## Among crystals that contain chlorine, a crystal with the wanted mean nearest-neighbour distance

This search covers 9 crystals that contain chlorine and looks for a mean nearest-neighbour distance of 2.586 Å within 0.020 Å, using r2SCAN+D3(BJ) as implemented in VASP for one candidate after another. Below is the mean atomic mass of each candidate, known before the search starts.

| candidate | structure | mean atomic mass (u) |
|---|---|---|
| LiAgCl2 | R-3m | 46.4 |
| LiCl | wurtzite | 21.2 |
| MnH4S2Cl2 | C2/m | 21.6 |
| K2SeBr3Cl3 | R-3m | 55.9 |
| ScAlCl6 | R3 | 35.6 |
| Ca2FeClO3 | P4/nmm | 31.3 |
| Cd2AsCl | P3m1 | 83.8 |
| MgCl2 | CdI2 type | 31.7 |
| Bi2BrClO2 | Imma | 94.2 |

A useful guide for crystals that contain chlorine: in earlier results, a higher mean atomic mass mostly came with a larger mean nearest-neighbour distance. We choose candidates with this in mind. Our first calculation is for MgCl2: 2.490 Å. Too low. The next candidate is ScAlCl6, with a higher mean atomic mass of 35.6 u, and it gives 2.346 Å. The value for ScAlCl6 moved the wrong way, which shows that the mean atomic mass is not the whole story. We keep going. To bring the value up we choose a higher mean atomic mass: LiAgCl2 has 46.4 u and gives 2.602 Å. This is within the tolerance, so the search ends with this crystal after three runs.